## The band gap across crystals of space group I-4: locating a target value

Sequential revPBE calculations in SIESTA 5.4.2 are used to identify, among 9 crystals of space group I-4, a crystal with a band gap of 2.57 eV within 0.10 eV. Structural relaxation was performed with PBE before the property calculations. The candidates and their known mean atomic mass:

| candidate | mean atomic mass (u) |
|---|---|
| SrZrTiPbO6 | 52.99 |
| BaCaTiSnO6 | 44.00 |
| ZrHfSn2O8 | 52.93 |
| Pt3P | 154.05 |
| SiGeO4 | 27.45 |
| Ni3P | 51.76 |
| SrCaTiSnO6 | 39.03 |
| CaTiSnPbO6 | 50.98 |
| Fe3P | 49.63 |

Candidates are ordered using a trend found earlier for crystals of space group I-4, in which a higher mean atomic mass mostly goes with a smaller band gap.

The first candidate, ZrHfSn2O8, gives a band gap of 3.00 eV.

The next candidate, SrZrTiPbO6, has a higher mean atomic mass of 52.99 u, chosen because the last result was too high. Its result is 2.50 eV.

This is the crystal that was sought, and the search ends.